Among 12 crystals that contain scandium, we look for one whose effective electron mass is 1.33 mₑ, allowing 0.08 mₑ. Each candidate's effective electron mass is calculated in turn using r2SCAN+rVV10 in VASP. All structures had been relaxed with PBE before the properties were calculated with a different method.

The following table gives the band gap of every candidate, as found in earlier calculations.

| candidate | structure | band gap (eV) |
|---|---|---|
| ScAlO3 | Cm | 4.81 |
| YScAl2O6 | P4/mmm | 2.18 |
| LaScBi2O6 | R3 | 3.34 |
| Sc2ZrPbO6 | Pmn2_1 | 3.45 |
| LaScAl2O6 | I-42m | 3.46 |
| LuScAl2O6 | P4/mmm | 2.18 |
| Sc2AlGaN4 | P-1 | 1.45 |
| Y3Sc2N5 | R-3m | 0.44 |
| Sc3AlInN5 | C2/c | 1.46 |
| ScAlGa2N4 | Pm | 2.99 |
| SrScCuS3 | Cmcm | 1.17 |
| Sc2AlGaO6 | R3 | 5.17 |

For crystals that contain scandium, earlier results indicate that the band gap and the effective electron mass mostly rise together, with a larger band gap going with a larger effective electron mass. We let this guide the search.

For the first candidate, Sc2AlGaN4, the calculation gives 0.43 mₑ. The result is too low, so we pick YScAl2O6, which has a larger band gap of 2.18 eV. Its calculation gives 0.72 mₑ. Taking the last two results as points on a straight line places the target at a band gap near 3.72 eV. With 3.46 eV, LaScAl2O6 is the nearest remaining candidate. It gives 1.31 mₑ. We have therefore found the crystal in question and can stop here.